**Searching films with (100) faces that contain sulfur for a given surface energy**

Which of these 10 films with (100) faces that contain sulfur has a surface energy of 0.394 J/m²? We accept anything within 0.010 J/m² and check candidates one by one with LDA calculations in CP2K.

Each candidate's mean nearest-neighbour distance is already known from earlier calculations, and the table collects them:

| candidate | crystal structure | film | mean nearest-neighbour distance (Å) |
|---|---|---|---|
| HgSO4(100) | Pmn2_1 | 16.4 Å | 1.61 |
| GaInSeS(100) | Pmn2_1 | 3.9 Å | 2.45 |
| CaSO4(100) | Cmcm | 3.5 Å | 1.62 |
| SnPb2S3(100) | Immm | 8.3 Å | 2.64 |
| Sc2GeS4(100) | I-4m2 | 7.8 Å | 2.44 |
| Bi2SO2(100) | I4/mmm | 7.6 Å | 2.29 |
| ZnCd4Se2S3(100) | Imm2 | 4.1 Å | 2.39 |
| CoSbS(100) | Pmn2_1 | 9.1 Å | 2.22 |
| TlNi2S2(100) | I4/mmm | 3.7 Å | 2.26 |
| Sn2SeS(100) | Pmn2_1 | 4.1 Å | 2.64 |

We can use a trend from earlier results: among films with (100) faces that contain sulfur, when the mean nearest-neighbour distance goes up, the surface energy mostly goes down. So when the surface energy should be lower, we pick a candidate whose mean nearest-neighbour distance is larger. First up is CaSO4(100), with a surface energy of 0.509 J/m². The result exceeds the target. The next choice, CoSbS(100), has a larger mean nearest-neighbour distance of 2.22 Å and gives 1.393 J/m². With CoSbS(100) we actually got further from the target, which the rule of thumb didn't predict. Clearly the mean nearest-neighbour distance doesn't decide everything. As the result lay above the target, SnPb2S3(100) was taken next for its larger mean nearest-neighbour distance of 2.64 Å, and it gave 0.403 J/m². That matches the target of 0.394 J/m², and we can stop after three runs.